## Crystals that contain potassium screened for elastic constant C33

Target: an elastic constant C33 of 54.49 GPa, within 10.00 GPa. Candidates: 11 crystals that contain potassium. Method: MACE-MPA-0 in MACE, one candidate per run.

Values of volume per atom for each candidate, from earlier calculations, are listed below.

```
candidate	volume per atom (Å³)
KTlI2 (P4/mmm)	40.3
RbKCd2O3 (R-3m)	30.3
KRu2BiO6 (P4/mmm)	12.6
K3NaTe2O6 (P-3)	19.2
KLaTiRuO6 (P4/mmm)	12.5
KMg4As2P (P4/mmm)	24.6
Rb3K3Bi2 (P-6m2)	49.8
KLaCrO4 (I4mm)	13.5
RbKCu2O3 (R-3m)	25.5
KMg9Co2 (P6/mmm)	23.8
KGdTe2 (R-3m)	37.0
```

For crystals that contain potassium, earlier results indicate that a larger volume per atom mostly goes with a lower elastic constant C33. The next candidate is chosen on this basis.

Starting with Rb3K3Bi2, the result is 21.16 GPa. Too low. Moving to a smaller volume per atom, the next run is KTlI2 (volume per atom 40.3 Å³), with a result of 28.85 GPa. Below target. Next is KGdTe2, with a smaller volume per atom (37.0 Å³). Result: 43.92 GPa. A straight line through the last two results puts the target at a volume per atom of about 34.7 Å³. Of the remaining candidates, RbKCd2O3 comes nearest (30.3 Å³), and it gives 23.91 GPa. With RbKCd2O3 the deviation increased, against the expected trend. The volume per atom alone does not account for the result, so further runs follow. Since the value is below the target, KMg4As2P is chosen next for its smaller volume per atom of 24.6 Å³. It yields 50.78 GPa. The crystal therefore matches the target, and no further candidates are needed.